We want to find the biaxial strain in the (10-10) plane at which CuScO2 (P6_3/mmc) has a minimum optical phonon frequency of 29 cm⁻¹, within 2 cm⁻¹. The runs are done with PBEsol in the unnamed plane-wave code. Keep in mind that calculations are available only at -2.4, -1.2, 0, +1.2 and +2.4 %, so the answer has to be one of these settings.

We start at 0 % and obtain 50 cm⁻¹. This is too high, and one run does not tell us which way to go. A second run at −1.2 % gives 41 cm⁻¹. A straight line through the last two runs reaches the target at about −2.8 %. The nearest available setting is −2.4 %, which gives 28 cm⁻¹. This meets the target of 29 cm⁻¹ within the tolerance, so no further runs are needed.